# Strain along [001] under uniaxial stress required for a target density in TaNbSe5 (Cm)

At which strain along [001] under uniaxial stress does the density of TaNbSe5 (Cm) come to 4.87 g/cm³, within 0.01 g/cm³? Calculations with PBE in VASP 6.6.1 answer this. Runs are possible at -3, -1.5, 0, +1.5 and +3 % and at no other setting.

Starting at 0 %, the calculation gives 4.94 g/cm³. The value so far is too high. Since stretching a crystal usually lowers its density, the next run moves to +3 %, which gives 4.80 g/cm³. A straight line through the last two runs reaches the target at about +1.5 %. The nearest available setting is +1.5 %, which gives 4.87 g/cm³. This is within the tolerance, so the search ends here after three runs.